# Identifying a crystal with a given minimum direct gap among crystals of three elements

Which of the 11 crystals of three elements has a minimum direct gap of 2.592 eV, within 0.200 eV? To answer this, candidates were calculated one after another with G0W0@PBE in VASP 6.6.1. Structural relaxation had been performed separately, using PBEsol, before the properties were calculated. The mean atomic mass of every candidate is known in advance and is given in the following table.

```
candidate  structure  mean atomic mass (u)
B3SbO6            C2                 25.02
BaAg2S2        P-3m1                 83.44
ZrHfO4          R-3m                 55.62
K3BrO          Pm-3m                 42.64
Al4As3P          R3m                 45.46
LiAlO2          R-3m                 16.48
AlGa5P6         P3m1                 46.79
KNbO3           P4mm                 36.00
ZrSnO4            Pc                 45.66
MgZnO2          Pmmn                 30.42
SiGe3C4        P-43m                 36.75
```

In previous work on crystals of three elements, crystals with a higher mean atomic mass were found for the most part to have a smaller minimum direct gap. This observation informed the order in which candidates were examined.

The initial candidate was MgZnO2, whose minimum direct gap came out at 4.876 eV.

Since the value was too high, AlGa5P6 was calculated next, its mean atomic mass of 46.79 u being higher. The result was 2.512 eV.

This crystal thus satisfies the target of 2.592 eV and concludes the search.